Adjusting the strain along a shortest lattice vector under uniaxial stress until Ga4TeSeS2 (single layer) has the wanted effective electron mass

The task is to find the strain along a shortest lattice vector under uniaxial stress at which Ga4TeSeS2 (single layer) has an effective electron mass of 0.345 mₑ, within 0.005 mₑ. I use MS2 calculations in VASP 6.6.1 for it. For the structures, I rely on relaxations done with PBEsol before the present calculations. Keep in mind that the setup allows -1.5, 0, +0.75 and +1.5 % and nothing else.

My first run is at +1.5 %. It gives 0.242 mₑ. A value below the target came from the very first run, which used an extreme setting. Only the settings on the opposite side are left, and +0.75 % is tried next, giving 0.244 mₑ. The value moves toward the target without reaching it, so I go on to 0 % and get 0.246 mₑ. The step helps but falls short, so -1.5 % is next. It gives 0.346 mₑ. It falls within the tolerance, which ends the search after four runs. By interpolation between the runs, the value would be exactly 0.345 mₑ at about -1.485 %.

For reference, this table collects every run from the text above, in the order in which I ran them.

```
strain (%)	electron mass (mₑ)
1.5	0.242
0.75	0.244
0	0.246
-1.5	0.346
```